### Matching a prescribed density within crystals of four elements

Among 12 crystals of four elements, one with a density of 6.5 g/cm³ within 0.1 g/cm³ is sought. Candidates are calculated one after another using optB88-vdW in VASP.

The mean atomic mass of each candidate is already known and is listed below.

```
candidate   structure  mean atomic mass (u)
ZnInAsSe          R3m                 83.52
NaLaHf2O6      P4/mmm                 61.49
K3NaTe2O8       P-3m1                 37.39
GeBi3SbTe7       P3m1                142.88
GeSnSe2S2        P2/m                 68.90
AlGaPN           Pmm2                 35.42
Ge5SnTeSe5       P3m1                 83.69
ScZnInC2        P-4m2                 49.84
YInGe2Te5        P3m1                109.67
AlGaW2S8           Cm                 60.07
GeBiSbTe4       I-4m2                130.54
ScCuSeO          Pmm2                 50.87
```

Earlier calculations on crystals of four elements indicate that mean atomic mass and density mostly rise together: a higher mean atomic mass usually accompanies a higher density. The candidates are chosen accordingly.

The initial calculation, for GeSnSe2S2, yields 4.8 g/cm³. The value lies below the target. The search therefore moves to GeBiSbTe4, with a higher mean atomic mass of 130.54 u, and obtains 6.5 g/cm³. This crystal thus meets the target of 6.5 g/cm³ within the tolerance and ends the search after two runs.